Screening crystals of space group Pmmn for a target volume per atom

Which of 12 crystals of space group Pmmn has a volume per atom of 31.0 Å³, within 0.8 Å³? The volume per atom is calculated with PBE in VASP, one candidate at a time.

The table gives the known mean atomic mass of every candidate.

<table>
<tr><th>candidate</th><th>mean atomic mass (u)</th></tr>
<tr><td>ScBN2</td><td>20.9</td></tr>
<tr><td>Nb2O5</td><td>38.0</td></tr>
<tr><td>HfNbSi2</td><td>81.9</td></tr>
<tr><td>RbNa2BO3</td><td>27.2</td></tr>
<tr><td>Rb2K4MnBi5</td><td>118.9</td></tr>
<tr><td>BSbN2</td><td>40.1</td></tr>
<tr><td>Ti2SiC</td><td>34.0</td></tr>
<tr><td>InBO3</td><td>34.7</td></tr>
<tr><td>CoSi</td><td>43.5</td></tr>
<tr><td>Zr3Mn2Ni6</td><td>66.9</td></tr>
<tr><td>Ti3Ga6Ni2</td><td>61.8</td></tr>
<tr><td>MnFeCoNi</td><td>57.1</td></tr>
</table>

Earlier results for crystals of space group Pmmn show that those with a higher mean atomic mass mostly have a larger volume per atom. This guides the choice of candidates.

1. The calculation for Ti2SiC, the first candidate, yields 13.3 Å³.
2. The result is below the target. We move to a higher mean atomic mass and take HfNbSi2 (81.9 u), which gives 16.9 Å³.
3. Below the target. Next is Rb2K4MnBi5, whose mean atomic mass is higher at 118.9 u, with a result of 44.3 Å³.

The search for the target of 31.0 Å³ ends without a result. Based on the results and the guiding rule, the mean atomic mass should be between 81.9 u and 118.9 u. None of the untried candidates has a value there. The best result was 44.3 Å³, for Rb2K4MnBi5.